For HfTi3O8 (Immm), the lattice parameter c depends on the share of Ti replaced by Sn. Using r2SCAN in VASP 6.6.1, we search for the share of Ti replaced by Sn that gives 6.68 Å, within 0.01 Å. Consider only 0, 33.3, 66.7 and 100 %, since runs at any other setting are not possible here.

A first calculation at 100 % gives 6.78 Å. The first value is too high, and it was obtained at an end of the range. Only one direction is left. Setting 33.3 % gives 6.68 Å. The tolerance is satisfied, and the search is complete.